Finding the biaxial strain in the (0001) plane that gives NaBiS2 (R-3m) the wanted volume per atom

We looked for the biaxial strain in the (0001) plane at which the volume per atom of NaBiS2 (R-3m) comes to 23.49 Å³, give or take 0.03 Å³. All runs were done with LDA in SIESTA 5.4.2. Keep in mind that results exist only at 0, +0.75, +1.5 and +2.25 %.

A first calculation at 0 % comes out at 22.96 Å³.

So far the result is too low. We know that stretching a crystal usually gives it more volume, so the search moves to +0.75 %. That run gives 23.14 Å³.

The last two points, joined by a straight line, hit the target at about +2.21 %. At +2.25 %, the nearest setting on offer, the result is 23.47 Å³.

It is within the tolerance, so the search is done after three runs.